Which of the 10 crystals of space group P3m1 has a transverse speed of sound of 2.7 km/s? A result within 0.1 km/s is accepted, and the transverse speed of sound is obtained for each candidate separately from PET-OMat-S calculations in UPET 0.3.1.

The search is guided by the mean atomic mass, which is known for each candidate and given in the table below.

```
candidate    mean atomic mass (u)
TiCo6Si3Ge3                    54
NiCuSnBi                      112
CoNiPt                        104
Al3BSbP3                       38
Al3CuIr                        67
Hg4Se3S                       134
NiPdBiSb                      124
HfSiC2                         58
Si5Pb                          58
CrMoCN                         43
```

Among crystals of space group P3m1, a higher mean atomic mass has mostly been found to go with a lower transverse speed of sound. The choice of candidates is guided accordingly. For Si5Pb, taken first, the transverse speed of sound comes out as 2.9 km/s. The value lies above the target. A candidate with a higher mean atomic mass is therefore needed, and Al3CuIr, with 67 u, is calculated, giving 3.2 km/s. Against expectation, Al3CuIr has taken the search further from the target. Thus the mean atomic mass alone does not decide the outcome, and further candidates must be tried. As the result is too high, CoNiPt is taken next, its mean atomic mass of 104 u being higher. The calculation gives 2.7 km/s. The search is concluded here, as this crystal gives the required value.